We look for the pressure at which the lattice parameter c of Al2CO (P-6m2) reaches 4.0447 Å, within 0.0020 Å, using SevenNet-0+D3(BJ) in SevenNet. Only the settings 0, 3, 6 and 9 GPa are available for runs.

The first run, at 3 GPa, gives 4.0579 Å. Next comes 6 GPa, chosen because pressure usually shortens the lattice parameters and the value so far is too high. This run gives 4.0447 Å. That is close enough to the target of 4.0447 Å, and the search stops here.